This search looked among 9 crystals that contain selenium for one with a minimum direct gap of 1.112 eV, within 0.040 eV. Candidates were calculated one after another using HSE06 in VASP. Before these calculations, all structures were relaxed with PBE+D3(BJ). Each candidate's mean atomic mass was known beforehand, as listed here.

| candidate | structure | mean atomic mass (u) |
|---|---|---|
| SiSn3Se8 | P-3m1 | 85 |
| ScAuSeS | P3m1 | 88 |
| In3SbSe4S2 | Cm | 85 |
| Ga3InTeSe3 | P3m1 | 86 |
| ZrHfSn3Se5S5 | P3m1 | 79 |
| BiSbSe2Cl2 | P2_1/m | 93 |
| Sb2Te2Se | R-3m | 116 |
| GaInTeSe | P-6m2 | 98 |
| Mo4Te2Se3S3 | Pm | 81 |

Among crystals that contain selenium, a higher mean atomic mass mostly went with a smaller minimum direct gap in earlier results, and the search made use of this.

1. The first calculation, for Sb2Te2Se, gave a minimum direct gap of 0.429 eV.
2. Being too low, this pointed to a crystal with a lower mean atomic mass. The choice was GaInTeSe, with 98 u, and it gave 0.948 eV.
3. The straight line through the two latest results met the target at a mean atomic mass of about 92 u, and BiSbSe2Cl2, at 93 u, was the nearest candidate left. It gave 2.193 eV.

The search ended without a match. Based on the results obtained and the rule that guided the search, the wanted crystal was expected to have a mean atomic mass between 93 u and 98 u, but none of the untried candidates fell in that range. The closest result was that of GaInTeSe, at 0.948 eV.